At which pressure does the lattice parameter c of VSi2B (R3m) come to 18.982 Å, within 0.010 Å? We answer this with PBE calculations in VASP 6.6.1. Runs are available at 0, 2, 4 and 8 GPa and at no other setting.

Our first run uses 4 GPa and returns 18.956 Å. The value so far is too low. Since pressure usually shortens the lattice parameters, the search moves to 0 GPa, which gives 19.091 Å. With the target between the values at 0 GPa and 4 GPa, we try 2 GPa, between the two, and get 19.015 Å. The search ends without a suitable setting. The target of 18.982 Å lies between the results for 2 GPa and 4 GPa, which are neighbours, but neither falls within the tolerance. The closest is 4 GPa, with 18.956 Å, and a straight line between the two results reaches the target at about 3.1 GPa.